**A search for mean nearest-neighbour distance among crystals of space group P4/mmm**

Among 11 crystals of space group P4/mmm, which one reaches a mean nearest-neighbour distance of 2.54 Å, within 0.02 Å? Calculations with MACE-MPA-0 in MACE go through them one at a time. Each candidate's mean atomic mass is already available. Here they are.

```
candidate  mean atomic mass (u)
HfNbCN                    74.35
Mg2TiGeO6                 26.51
SrPdO2                    56.51
Ba2YCu3O6                 54.18
La2TiBiO6                 63.07
V13Co3                    52.44
Ta2CN                     96.98
NaYBiI                   111.94
KCu4O3                    42.66
InFeCo2                   72.13
KYCo2O6                   34.19
```

The choice is guided by a trend seen earlier for crystals of space group P4/mmm: those with a higher mean atomic mass tend to have a larger mean nearest-neighbour distance.

For the first candidate, KCu4O3, the calculated mean nearest-neighbour distance is 2.20 Å.

Below target. Next is InFeCo2, chosen for its higher mean atomic mass (72.13 u), and it gives 2.54 Å.

That is a match, which ends the search after two runs.